At which pressure does the change in volume per atom of AlGaAsP (Pmc2_1) reach -0.7 %, within 0.1 %? I answered this with PBE+D3 calculations in GPAW 26.7.0. I have 0.5, 1, 1.5 and 2 GPa to choose from when setting up runs, and nothing in between.

I started at 1 GPa, which gives -1.3 %. The result is too low. I made a second run at 1.5 GPa to find the direction, and it gives -1.9 %.

By a straight line through the two latest results the target lies at about 0.50 GPa. At 0.5 GPa, the closest available, I get -0.7 %. This meets the target of -0.7 % within the tolerance, and I stopped after three runs.